For Ti4CN3 (P4/mmm), the strain along [001] under uniaxial stress was sought at which the transverse strain equalled 0.412 % to within 0.040 %. The transverse strain was calculated with PBE using ABINIT 10.8.3. No settings other than -2, -1, +1 and +2 % could be used for the runs.

The first run, at +1 %, gave −0.183 %.

The current value was too low, and because a crystal that is stretched in one direction usually shrinks across it, the search turned to the side this implied. At −2 % the result was 0.409 %. This met the target of 0.412 % within the tolerance, and no further runs were made.